Band gap of Bi4Te3S3 (Cm) as a function of biaxial strain in the (100) plane

This memo describes a search for the biaxial strain in the (100) plane at which Bi4Te3S3 (Cm) has a band gap of 0.390 eV, with a tolerance of 0.007 eV. The calculations use LDA in SIESTA 5.4.2. All crystal structures had been relaxed with PBE+D3(BJ) before the present calculations were made. Calculations are available only at the following settings: 0, +0.8, +1.6 and +2.4 %.

The starting point is +1.6 %. The result there is 0.375 eV. With the value too low and only one run available, the correct direction is unknown. A run at +2.4 % gives 0.340 eV.

Since the last step was in the wrong direction, the search turns to 0 %, on the opposite side, which yields 0.452 eV. As the runs at 0 % and +1.6 % bracket the target, +0.8 % is tried next. It gives 0.411 eV. The target of 0.390 eV lies between the results for the neighbouring settings +0.8 % and +1.6 %, but neither result is within the tolerance. The closest is +1.6 %, with 0.375 eV. A straight line between the two results reaches the target at about +1.27 %.